The question was at which biaxial strain in the (001) plane the strain normal to the plane of Ti3MoSi3Ge (Pm) reached -1.475 %, within 0.200 %. I answered it with calculations using PET-MAD-S 1.6 in UPET 0.3.1. Runs were possible at -2, -1, +1 and +2 % and at no other settings.

I started at -2 %, which gave 1.609 %. The result so far was too high, and a crystal that is stretched in a plane usually gets thinner across it. That pointed to -1 % as the next setting, which gave 0.808 %. A straight line through the last two runs reached the target at about +1.9 %. The nearest available setting was +2 %, which gave -1.576 %. Since that was close enough to -1.475 %, no further runs were needed.